## Finding the right pressure for the density of BaHfAl2O6 (R32)

This search looks for the pressure that gives BaHfAl2O6 (R32) a density of 7.331 g/cm³, within 0.020 g/cm³. Each run is a calculation with MACE-MPA-0 in MACE. The calculations could be run only at 0, 3, 6 and 12 GPa.

The search begins at 0 GPa, which gives 6.875 g/cm³. A known effect guides the next step: pressure raises the density. The value so far is too low. So the search moves to 3 GPa. That run gives 7.002 g/cm³.

Following a straight line through the last two points leads to about 10.8 GPa. The nearest setting on offer is 12 GPa, and it yields 7.338 g/cm³. That is within the tolerance, so the search ends here.